The target is a gap between filled and empty levels of 1.1 eV, with a tolerance of 0.1 eV. We compute candidates from 12 antimony-doped crystals one after the other, using HSE06 in the unnamed code. The following table gives the distance to the site's neighbours of the candidates, as obtained in earlier calculations.

| candidate | crystal structure | defect | mean distance to neighbours (Å) |
|---|---|---|---|
| Sr5TeSe4 | I4/m | Sb-doped, cell of 40 atoms | 3.30 |
| SnPb3Se4 | Pmn2_1 | Sb-doped, cell of 32 atoms | 3.02 |
| HgZnTe2 | I-42d | Sb-doped, cell of 32 atoms | 2.69 |
| Nb2O5 | C2/c | Sb-doped, cell of 42 atoms | 1.98 |
| La2MgGeO6 | R-3 | Sb-doped, cell of 70 atoms | 2.07 |
| Zn2PN3 | Cmc2_1 | Sb-doped, cell of 36 atoms | 2.31 |
| MgSiN2 | Pna2_1 | Sb-doped, cell of 32 atoms | 2.40 |
| GaN | wurtzite | Sb-doped, cell of 36 atoms | 2.25 |
| Ga2TeS2 | I4_1md | Sb-doped, cell of 40 atoms | 2.63 |
| Cu2HgSiTe4 | I-42m | Sb-doped, cell of 40 atoms | 2.84 |
| CdAg2SiS4 | Pmn2_1 | Sb-doped, cell of 32 atoms | 2.48 |
| MgZn6Te2Se5 | R3m | Sb-doped, cell of 42 atoms | 2.99 |

Among antimony-doped crystals, a larger distance to the site's neighbours has mostly gone together with a smaller gap between filled and empty levels in earlier results, and the search makes use of this. The first candidate is Sb-doped SnPb3Se4, and its gap between filled and empty levels comes out as 0.0 eV. Too low. Next comes Sb-doped HgZnTe2, with a smaller distance to the site's neighbours of 2.69 Å. We obtain 0.0 eV. The result lies below the target. We move to a smaller distance to the site's neighbours and choose Sb-doped Zn2PN3 (2.31 Å), which yields 2.5 eV. Drawing a straight line through the last two results, we expect the target at a distance to the site's neighbours of about 2.52 Å. The nearest candidate left is Sb-doped CdAg2SiS4 (2.48 Å), which yields 0.6 eV. A straight line through the two latest results points to a distance to the site's neighbours near 2.44 Å. Of the candidates left, Sb-doped MgSiN2 (2.40 Å) fits best. It gives 1.2 eV. This crystal matches the target of 1.1 eV, and the search stops after five runs.